Finding the share of Ge replaced by Si for a target lattice parameter c in Ge5SnN8 (Pm)

For Ge5SnN8 (Pm), the share of Ge replaced by Si is varied until the lattice parameter c reaches 8.2217 Å, within 0.0200 Å. Each value comes from PET-OMat-S+D3(BJ) in UPET 0.3.1. Only the settings 0, 40, 60, 80 and 100 % are available for runs.

The search begins at 80 %, with a result of 7.9571 Å. Too low, but one run alone gives no direction. A second run at 40 % gives 8.0708 Å.

Not far enough yet. Going further, to 0 %, gives 8.2184 Å. This is within the tolerance, so the search ends.